We search 15 crystals that contain lutetium for a density of 13.6 g/cm³, allowing a deviation of 0.3 g/cm³. The calculations, one candidate at a time, use PET-OMAD-S in UPET.

For each candidate we already know the mean atomic mass, as listed below.

```
candidate    structure  mean atomic mass (u)
LuC2            I4/mmm                  66.3
LuBi         rock salt                 192.0
LuScSi2O7           C2                  35.3
LuSc3Au4Sn4      P-43m                 131.0
LuYO3            P-3m1                  62.4
Lu2CoRu5B4        Cmmm                  79.8
LuAlCdC2         P-4m2                  67.7
Lu2Au2GeSn        P3m1                 155.9
LuHg         CsCl type                 187.8
LuYIn6          P4/mmm                 119.1
LuAl2InAs4      P4/mmm                  80.4
LuWAs3            R-3c                 116.7
NaLuS2            R-3m                  65.5
LuMg         CsCl type                  99.6
LaLuNb2S8          I-4                  63.0
```

The choice of candidates is guided by earlier results for crystals that contain lutetium, in which a higher mean atomic mass mostly comes with a higher density.

Our first choice is LuWAs3. Its density is 9.5 g/cm³.

Too low. A crystal with a higher mean atomic mass should bring us closer, so we try LuHg with 187.8 u, which gives 13.5 g/cm³.

The calculation for LuHg gives 13.5 g/cm³, within the tolerance, so we stop here after two runs.